### Finding the biaxial strain in the (001) plane that gives Si2Sn3 (Cm) a desired volume per atom

We ask at which biaxial strain in the (001) plane the volume per atom of Si2Sn3 (Cm) reaches 28.664 Å³, within 0.040 Å³, and answer this with SevenNet-0 calculations in SevenNet. Runs are available at -3, -2, -1 and 0 % and at no other settings.

Our first calculation was done at 0 %. It yields 29.203 Å³. The value so far is too high. Since stretching a crystal usually gives it more volume, the next run moved to -1 %, which gave 28.939 Å³.

Following a straight line through the two most recent runs, we expect the target around -2.0 %. At -2 %, the nearest available setting, we obtain 28.678 Å³. This is close enough to 28.664 Å³ to satisfy the tolerance, and the search stops at this point.